Calculations with EAM in LAMMPS are made one candidate at a time to find which of 12 crystals that contain aluminium has a Young's modulus of 149.11 GPa, within 4.00 GPa.

Earlier calculations give the following values of volume per atom for the candidates.

\begin{tabular}{lrr}
\hline
candidate & structure & volume per atom (Å³) \\
\hline
AlCu3 & Cu3Au type & 12.0 \\
Al2Cu4Pt & R3m & 13.4 \\
Al7Ag & R-3m & 16.6 \\
Al5Ni & P4/mmm & 15.8 \\
TiAl2Ag & R3m & 17.1 \\
Al2Co5Pt & R-3m & 12.3 \\
AlW6 & Fmmm & 16.2 \\
TiAl3 & Pmm2 & 16.8 \\
AlNiCu2Ag & Pm & 14.0 \\
Al7Ag & Cmmm & 16.7 \\
AlCoPt2 & R3m & 14.3 \\
Ti2Al2Cu & R3m & 16.4 \\
\hline
\end{tabular}

Among crystals that contain aluminium, those with a larger volume per atom have mostly had a lower Young's modulus in earlier results, and the search uses this as a guide.

The search starts with TiAl3, which gives 112.77 GPa. The value lies below the target, so Al5Ni, whose volume per atom is smaller at 15.8 Å³, is calculated next. It gives 82.52 GPa. Contrary to expectation, Al5Ni gave a result further from the target, so the volume per atom is not the sole determinant. The search proceeds. With the result too low, the search turns to a smaller volume per atom. AlNiCu2Ag, with 14.0 Å³, gives 84.47 GPa. Too low. Moving to a smaller volume per atom, the next candidate is AlCu3 (12.0 Å³), with a result of 150.45 GPa. This matches the target within the tolerance, so this crystal is the one sought.